# Finding the right minimum direct gap among crystals that contain tin

Which of 10 crystals that contain tin had a minimum direct gap of 3.0 eV, within 0.1 eV? The minimum direct gap was calculated for one candidate at a time with LDA in FLEUR. All crystal structures had been relaxed beforehand using rev-vdW-DF2.

The known mean atomic mass of the candidates is shown in the following table.

```
candidate	mean atomic mass (u)
SnO (Pmn2_1)	67.35
ZnSnO2 (P4mm)	54.02
PtSnSe4 (P2_1/m)	104.95
CaSnCl4 (P4/nmm)	50.10
SnPbO2 (P4mm)	89.48
BaSnO2 (P4/nmm)	72.01
TiSn3Se5S3 (P3m1)	74.59
ZnSnSeS (R3m)	73.78
Sn2S3 (Pnma)	66.72
SnPbI4 (R-3m)	138.92
```

The choice of candidates drew on a pattern seen earlier in crystals that contain tin: where the mean atomic mass was higher, the minimum direct gap was mostly smaller. The search began with TiSn3Se5S3, which gave 0.3 eV. Too low, and the search moved to a lower mean atomic mass, choosing CaSnCl4 (50.10 u), which gave 3.0 eV. With that result, the search had found its crystal after two runs.